The question is at which biaxial strain in the (110) plane the density of Al2Os (I4/mmm) reaches 9.97 g/cm³, within 0.02 g/cm³. It is answered by calculations with PBEsol in Quantum ESPRESSO 7.5. At settings other than -1, -0.5, 0, +0.5 and +1 %, no runs could be done.

The calculation at 0 % serves as a starting point and gives 9.82 g/cm³. It is known that stretching a crystal usually lowers its density. With the current value too low, the search therefore moves to -1 %, where the result is 9.98 g/cm³. Since this value satisfies the tolerance, the search terminates after two runs.